Using r2SCAN in VASP 6.6.1, the pressure was adjusted from run to run to bring the lattice parameter c of Sn (I4_1/amd) to 3.15 Å, within 0.01 Å. The available settings are limited to 0, 1.5, 3 and 4.5 GPa.

A first calculation at 0 GPa returns 3.21 Å. The value so far is too high. Since pressure usually shortens the lattice parameters, the next run used 3 GPa, which gave 3.15 Å. The result falls within the tolerance, which completes the search.